At what biaxial strain in the (110) plane does the strain normal to the plane of KHF2 (I4/mcm) reach 0.83 %, within 0.20 %? Calculations with LDA in VASP answer this question. The available runs are limited to -2.4, -1.2, +1.2 and +2.4 %.

The first run, at +2.4 %, gives -1.50 %. The current value is too low. Since a crystal that is stretched in a plane usually gets thinner across it, the setting should move accordingly. The next run uses +1.2 %. Its value is -0.79 %. A linear estimate from the last two runs puts the target near -1.5 %. We run at -1.2 %, the closest available setting, and obtain 0.85 %. This value is close enough to the target of 0.83 %. No further run is needed.

The following table gathers the runs just described. Their order is the order of execution.

```
strain (%)  normal strain (%)
2.4                     -1.50
1.2                     -0.79
-1.2                     0.85
```